Cu5Mo (R-3c): determination of the biaxial strain in the (0001) plane that yields a target mean nearest-neighbour distance

For Cu5Mo (R-3c), the biaxial strain in the (0001) plane is varied until the mean nearest-neighbour distance comes within 0.0060 Å of 2.4980 Å, with each setting calculated in VASP at the LDA level. Runs are restricted to the settings -1.5, 0, +1.5 and +3 %.

At 0 %, a value of 2.5163 Å is obtained in the first run. The next setting is -1.5 %, since the value so far is too high and stretching a crystal usually moves its atoms apart. The run with -1.5 % returns 2.4863 Å. Neither -1.5 % nor 0 % gives a result within the tolerance, although the target of 2.4980 Å lies between their results and no setting exists between them. The nearest result is 2.4863 Å, obtained for -1.5 %. By straight-line interpolation, the target would be reached at about -0.9 %.